### Finding the strain along [0001] under uniaxial stress for a set minimum direct gap in Si3N4 (P31c)

At which strain along [0001] under uniaxial stress does the minimum direct gap of Si3N4 (P31c) come to 4.499 eV, within 0.010 eV? Calculations with PW91 in SIESTA 5.4.2 answer this. Before these calculations, a relaxation with PBEsol fixed the crystal structures. Runs are possible at -1.5, -1, -0.5 and 0 % only.

The search begins at 0 %, which yields 4.700 eV. The first result, from a setting at the end of the range, lies above the target. The remaining settings all lie on one side, and the search picks -1 % from them. This run returns 4.569 eV. A straight line through the two latest results meets the target near -1.53 %. The closest available setting is -1.5 %, which gives 4.500 eV. With this result inside the tolerance, the search concludes after three runs.